## Searching among crystals that contain zirconium for a wanted maximum zone-centre phonon frequency without LO shift

We search among 13 crystals that contain zirconium for one whose maximum zone-centre phonon frequency without LO shift equals 461.10 cm⁻¹ to within 20.00 cm⁻¹. Each candidate is calculated in turn, using PBEsol in the unnamed code.

Before the search begins, it helps to recall the bulk modulus of each candidate, which earlier calculations have already provided. These values are given in the following table.

| candidate | structure | bulk modulus (GPa) |
|---|---|---|
| ZrHf2TiN4 | I4/mmm | 280 |
| Zr2HfNbN4 | I-4m2 | 288 |
| Ce3ZrO8 | C2/m | 205 |
| MgZrAl2O6 | P4/mmm | 210 |
| ZrVC2 | P-6m2 | 205 |
| Zr4PdPt3Ge4 | P-43m | 155 |
| ZrTiVN3 | Imm2 | 283 |
| ZrHfTiGeO8 | I-4 | 220 |
| ZrGeN2 | P4/mmm | 198 |
| MgZr2P3Cl | P4/mmm | 95 |
| ZrTaGe2 | R-3m | 141 |
| ZrHfNb2N4 | P-6m2 | 302 |
| Zr6GeBi2 | P-62m | 116 |

The choice of candidates is guided by what earlier results show for crystals that contain zirconium, namely that those with a higher bulk modulus mostly have a higher maximum zone-centre phonon frequency without LO shift.

Taking ZrTiVN3 first, we obtain 594.49 cm⁻¹. That result is too high, so a crystal with a lower bulk modulus comes next: ZrHfTiGeO8, whose bulk modulus is 220 GPa. It gives 767.38 cm⁻¹. Contrary to the rule of thumb, ZrHfTiGeO8 takes us further from the target. The bulk modulus evidently does not decide everything, and we carry on. Being above the target, the result points toward a lower bulk modulus, so we calculate Zr6GeBi2 (116 GPa) and find 281.98 cm⁻¹. If the last two results are joined by a straight line, the target falls at a bulk modulus of about 154 GPa. The nearest candidate still available is Zr4PdPt3Ge4, at 155 GPa, with a result of 240.65 cm⁻¹. With Zr4PdPt3Ge4, the value moved away from the target rather than toward it. This shows that the bulk modulus is not the only factor, and the search goes on. Because the last value is too low, the next candidate should have a higher bulk modulus. MgZrAl2O6, at 210 GPa, is chosen and yields 867.57 cm⁻¹. From the last two points, a straight line reaches the target at a bulk modulus of about 174 GPa. We therefore calculate ZrGeN2, whose bulk modulus of 198 GPa is closest, and obtain 457.26 cm⁻¹. This crystal is therefore the one the search was looking for.